The task is to find, among 8 crystals of space group P-6m2, a crystal whose density is 3.0 g/cm³ to within 0.1 g/cm³. Candidates are computed one by one with PBE in the unnamed plane-wave code.

The table below gives the known mean atomic mass of each candidate.

```
candidate  mean atomic mass (u)
P                            31
Zr2SeS2                      65
Ti3BiO3                      57
Li3H8                         3
Zr2W                        122
K2TaO3                       51
Be2CdS3                      38
BP4                          27
```

For crystals of space group P-6m2, previous results suggest that the density is mostly higher where the mean atomic mass is higher. The choice is guided by this.

We calculate BP4 first and obtain 2.3 g/cm³. The result lies below the target. We therefore move to P, with a higher mean atomic mass of 31 u, and obtain 2.9 g/cm³. Since the result lies within the tolerance, this is the crystal sought and no further candidates need checking.